Screening crystals that contain iodine for a target formation energy

Among 12 crystals that contain iodine, we look for one whose formation energy equals -0.691 eV/atom, within 0.040 eV/atom, calculating one candidate after another with PBEsol+D3 in SIESTA 5.4.2. The following table lists the mean nearest-neighbour distance for each candidate, taken from earlier calculations.

```
candidate    structure  mean nearest-neighbour distance (Å)
Rb2GeSnI6       P4/mmm                                3.190
SnH5CI2BrN2         Pm                                1.652
NaIO4           I4_1/a                                1.948
MgZnI4            P2/m                                2.849
CdPbI4            P3m1                                3.090
KIO4            I4_1/a                                1.985
Ca2AsI            R-3m                                2.971
Ca2MgHgI2N2       Cmm2                                2.332
LiAsI4            C2/m                                2.882
Ca2MgZnI2N2       Cmm2                                2.267
MgB2I8           P-3m1                                2.307
BaIF            P4/nmm                                2.947
```

Earlier results for crystals that contain iodine show that those with a larger mean nearest-neighbour distance mostly have a lower formation energy. This guides the choice of the next candidate. For the first candidate, Ca2MgHgI2N2, the calculation yields a formation energy of -0.937 eV/atom. To bring the result up toward the target, we choose a smaller mean nearest-neighbour distance: Ca2MgZnI2N2 with 2.267 Å, giving -0.989 eV/atom. The result for Ca2MgZnI2N2 moves away from the target, against the rule of thumb, so the mean nearest-neighbour distance does not decide the outcome alone. The search continues. Since the value is too low, the next choice is KIO4, with a smaller mean nearest-neighbour distance of 1.985 Å. The calculation returns -0.707 eV/atom. This crystal matches the target of -0.691 eV/atom, so no further candidate is needed.